**Search for a given shear modulus among crystals of two elements**

To find which of 9 crystals of two elements came to a shear modulus of 106.24 GPa, within 5.00 GPa, candidates were calculated singly in tblite with GFN1-xTB. Values of volume per atom from earlier calculations were available for all candidates and are given below.

\begin{tabular}{lrr}
\hline
candidate & structure & volume per atom (Å³) \\
\hline
SiC2 & P3m1 & 9.434 \\
BN & zinc blende & 5.890 \\
BeSe & wurtzite & 17.039 \\
VC & rock salt & 8.760 \\
TiIr7 & Fm-3m & 14.956 \\
Si3Sn7 & R3m & 30.060 \\
Si2Ge & P-3m1 & 22.700 \\
CuBr & zinc blende & 24.501 \\
Ge7C & P-43m & 21.260 \\
\hline
\end{tabular}

For crystals of two elements, earlier results indicated that the shear modulus was mostly lower where the volume per atom was larger. This rule guided the search.

1. CuBr was calculated first. Its shear modulus was 11.73 GPa.
2. Too low. The search moved to a smaller volume per atom and chose BeSe, at 17.039 Å³, which gave 69.37 GPa.
3. From the last two results, a straight line gave a volume per atom of about 12.266 Å³ for the target. TiIr7, at 14.956 Å³, was the nearest remaining crystal and gave 133.43 GPa.

The search stopped at this point. Its guiding rule, applied to the results obtained so far, pointed to a volume per atom between 14.956 Å³ and 17.039 Å³. No untried candidate had a volume per atom in that interval. The nearest value found was 133.43 GPa, for TiIr7.